A search among crystals that contain lithium for a wanted value of density

Which of the 9 crystals that contain lithium has a density within 0.20 g/cm³ of 4.91 g/cm³? I calculated the candidates in turn with SevenNet-l3i5, using SevenNet 0.13.0. The mean atomic mass of each candidate is already known and is listed below.

| candidate | mean atomic mass (u) |
|---|---|
| LiPb2BiO6 (P4/mmm) | 72.63 |
| Li2TaNbO6 (P4/m) | 38.37 |
| LiNbO2 (P3m1) | 32.96 |
| LiNbSO2 (Cc) | 32.78 |
| LiSn (P2/m) | 62.82 |
| Li3InSe2 (Cmme) | 48.93 |
| LiOsO3 (R-3c) | 49.03 |
| LiGaTeS (P3m1) | 59.08 |
| Li6SeC (R-3m) | 16.58 |

Earlier results for crystals that contain lithium show that those with a higher mean atomic mass mostly also have a higher density, and this is used to guide the choice of candidates. Starting with Li3InSe2, the result is 2.67 g/cm³. That is too low, so the next candidate should have a higher mean atomic mass: LiPb2BiO6, at 72.63 u. It gave 7.84 g/cm³. A linear estimate from the last two points places the target near a mean atomic mass of 59.20 u. The closest remaining candidate is LiGaTeS, at 59.08 u, which yielded 4.66 g/cm³. Draw a straight line through the last two points. It reaches the target at a mean atomic mass of roughly 60.15 u. LiSn, at 62.82 u, is the closest match left. It gives 5.00 g/cm³. This is the crystal in question, and the search ends after four runs.